Goal: find the biaxial strain in the (0001) plane at which HgPbTe2 (R3m) has a density of 7.05 g/cm³, give or take 0.01 g/cm³. Method: PBE+D3(BJ) in VASP 6.6.1. The runs are limited to the following settings: 0, +1.2, +2.4 and +3.6 %.

First run at 0 %: 7.33 g/cm³. Stretching a crystal usually lowers its density. Given that the value is too high, +1.2 % is the sensible next setting, and it gives 7.23 g/cm³.

A straight line through the last two runs reaches the target at about +3.4 %. The nearest available setting is +3.6 %, which gives 7.05 g/cm³. That is within the tolerance, so the search stops here.